Effect of pressure on the band gap of SrLi4TeC (R3m), with a target value in view

I search for the pressure that brings the band gap of SrLi4TeC (R3m) to 0.62 eV ± 0.01 eV, calculating with r2SCANh in VASP 6.6.1. Structures had been relaxed with PBE prior to these runs. I can run calculations only at the following settings: 0, 3, 6 and 9 GPa.

My first run is at 0 GPa. It gives 0.57 eV. My first run used the setting at one end of the range, and its result came out too low. That leaves only settings on one side, so I ran 6 GPa next, which gives 0.68 eV.

The linear estimate from the last two runs is about 2.7 GPa. I run the closest setting, 3 GPa, and get 0.62 eV. 3 GPa gives 0.62 eV, which is close enough to 0.62 eV. That completes the search in three runs.